### Matching a required minimum direct gap within crystals of space group R-3c

The search covers 9 crystals of space group R-3c. Minimum direct gap is calculated successively with PBEsol+D3(BJ) in SIESTA until a value within 0.20 eV of 3.74 eV is found.

The table lists the mean nearest-neighbour distance of every candidate, taken from earlier calculations.

| candidate | mean nearest-neighbour distance (Å) |
|---|---|
| In2S3 | 2.550 |
| MgGeO3 | 1.803 |
| MgCO3 | 1.456 |
| Ga2O3 | 1.932 |
| LaAlO3 | 2.009 |
| LiNO3 | 1.439 |
| Al2O3 | 1.857 |
| In2O3 | 2.136 |
| MgSiO3 | 1.692 |

Trend used for selection, valid for crystals of space group R-3c: a larger mean nearest-neighbour distance usually goes with a smaller minimum direct gap, according to earlier results. The search starts with MgCO3, which gives 5.50 eV. Above target. A candidate with a larger mean nearest-neighbour distance is taken: MgGeO3, mean nearest-neighbour distance = 1.803 Å, giving 2.25 eV. Fitting a straight line to the last two points gives a mean nearest-neighbour distance of about 1.644 Å. MgSiO3, at 1.692 Å, is the nearest match left. It yields 3.64 eV. Search complete: this crystal meets 3.74 eV.